# Target band gap of Ca2TiSnO6 (P4/mmm) and the corresponding pressure

This memo sets out a search for the pressure giving Ca2TiSnO6 (P4/mmm) a band gap of 1.985 eV within 0.008 eV, using PBEsol calculations in Quantum ESPRESSO. Runs are limited to 0, 3, 6, 9 and 12 GPa, and no intermediate settings are available.

The initial run was made at 0 GPa and gave 1.821 eV. Because the first setting was at the edge of the range and its value was too low, the remaining settings all lie in one direction. 3 GPa follows and returns 1.869 eV. On a linear estimate the target lies at roughly 10.2 GPa, so the next run was at 9 GPa. It gives 1.952 eV. Drawing a straight line through the two most recent results puts the target near 11.4 GPa. At 12 GPa, the closest available setting, the result is 1.989 eV. This is within tolerance of the target, so the search ends after four runs.